Calculations with PBEsol in Quantum ESPRESSO 7.5 determine at which share of Te replaced by Se the band gap of MoTe2 (single layer) reaches 1.16 eV, to within 0.02 eV. Before these calculations, all structures had been relaxed with PBE. No setting other than 0, 16.7, 50, 83.3 and 100 % can be run.

The search starts at 83.3 %, which gives 1.39 eV.

This is too high, and a single run does not show which way to go. A second run at 100 % gives 1.45 eV.

By a linear estimate the target lies at about 19 %. The run at 16.7 %, the nearest setting, gives 1.15 eV.

This is within the tolerance, so the search ends.